Here is a search problem. For BaTiO3 (R3m), at which biaxial strain in the (0001) plane does the volume per atom come to 13.43 Å³ within 0.05 Å³? The runs use PET-MAD-S 1.6+D3(BJ) in UPET. The available settings are limited to 0, +1, +2 and +3 %.

Our first try is at 0 %, and it comes out at 12.85 Å³. With the result too low, we use a piece of physics: stretching a crystal usually gives it more volume. That puts the next setting at +1 %, and the calculation gives 13.07 Å³. A straight line through the last two runs reaches the target at about +2.6 %. The nearest available setting is +3 %, and it gives 13.54 Å³. Now the target is bracketed by +1 % and +3 %. We pick +2 %, between the two, and get 13.30 Å³. The search ends without a match. The target of 13.43 Å³ falls between +2 % and +3 %, two neighbouring settings, and neither is close enough. The better of them is +3 %, at 13.54 Å³. A straight line between their results crosses the target at about +2.5 %.